Among crystals that contain molybdenum, one crystal with the wanted density of states near the Fermi level

Among 12 crystals that contain molybdenum, the search is for a crystal with a density of states near the Fermi level of 0.698 states/eV per atom, allowing 0.020 states/eV per atom. Each candidate's density of states near the Fermi level is computed in turn with r2SCAN in VASP. All structures entered the calculations already relaxed, the relaxation having been done with PBEsol.

The mean atomic mass is already known for each candidate and is listed in the following table.

```
candidate,structure,mean atomic mass (u)
VCr2MoN4,Pmm2,38.36
Mo2N,R-3m,68.64
CaMoSO2,P4/mmm,40.02
Al2Mo5,R-3m,76.24
PtRhMo2,P3m1,122.47
Co2IrMo,P4/mmm,101.51
MoP,P6_3/mmc,63.46
TaMoB4,Pmmm,53.36
Li2IrMoO6,R3,39.80
MoN,rock salt,54.98
NbMoN2,P-6m2,54.22
Co6WMo,P4/mmm,79.17
```

Earlier results for crystals that contain molybdenum show that those with a higher mean atomic mass mostly also have a higher density of states near the Fermi level, and this guides the choice among the candidates.

For Li2IrMoO6, the first crystal examined, the result is 0.362 states/eV per atom. The last result lies below the target, which points to a crystal with a higher mean atomic mass. Co6WMo, at 79.17 u, produces 0.402 states/eV per atom. Too low, then. Moving to a higher mean atomic mass leads to PtRhMo2 (122.47 u), for which the calculation returns 1.005 states/eV per atom. Linear estimation gives a mean atomic mass of about 100.43 u for the target. Among the candidates left, Co2IrMo lies nearest at 101.51 u, and its result is 0.685 states/eV per atom. The result identifies this crystal as the one sought, which concludes the search.